I have 13 crystals that contain phosphorus to choose from, and I want one with a band gap of 0.613 eV within 0.060 eV. I compute the band gap for one candidate at a time, with r2SCAN in VASP 6.6.1.

For each candidate, the mean nearest-neighbour distance from earlier calculations is listed below.

| candidate | mean nearest-neighbour distance (Å) |
|---|---|
| B4PN3 (Pm) | 1.628 |
| TaVP2 (C2) | 2.425 |
| Hf5P4C (I4/m) | 2.429 |
| CdPbAsP (P-4) | 2.619 |
| CaAlPO (P6_3mc) | 2.052 |
| Zn4SiSn3P8 (C2) | 2.358 |
| AlIn3SbAsP2 (Cm) | 2.517 |
| In4SbAsP2 (C2) | 2.616 |
| CoPdAsP (Pmm2) | 2.350 |
| Al4As2PN (I-4) | 2.125 |
| Ca2Ni6P5 (I4/mmm) | 2.363 |
| Mg2SnP2 (P-4m2) | 2.678 |
| GaIn5As2P4 (P1) | 2.494 |

To choose the next candidate, I relied on earlier results for crystals that contain phosphorus: in these, a larger mean nearest-neighbour distance mostly comes with a smaller band gap.

The first calculation, for CaAlPO, gives 2.746 eV. Above target, so the next candidate is Mg2SnP2, with a larger mean nearest-neighbour distance of 2.678 Å. It gives 0.000 eV. From a linear estimate over the last two runs, the mean nearest-neighbour distance should be about 2.538 Å. The closest remaining candidate is AlIn3SbAsP2 at 2.517 Å, which gives 0.583 eV. I therefore ended the search here, since this is the crystal I set out to find.